Determination of the share of O replaced by N at which ZnSiO3 (Imm2) attains a target maximum gap near the Fermi level

The aim was to find the share of O replaced by N for which the maximum gap near the Fermi level of ZnSiO3 (Imm2) equals 1.57 eV to within 0.02 eV. To this end, r2SCAN calculations were run with VASP 6.6.1. Runs are available at 0, 5.56, 8.33 and 16.67 % only.

At 8.33 %, a value of 1.60 eV was obtained in the first run. The first value lies above the target. To establish which way to proceed, a second run was carried out at 5.56 %. The result was 1.65 eV. Since the change moved the result away from the target, the setting was taken to the other side, to 16.67 %. It yielded 1.56 eV. The target of 1.57 eV is thus met within the tolerance, and the search is ended after three runs. Interpolation between the runs places the exact target of 1.57 eV at about 14.59 %.

In the table below, each run described above is given in the order of execution.

```
share replaced (%)	max. gap near the Fermi level (eV)
8.33	1.60
5.56	1.65
16.67	1.56
```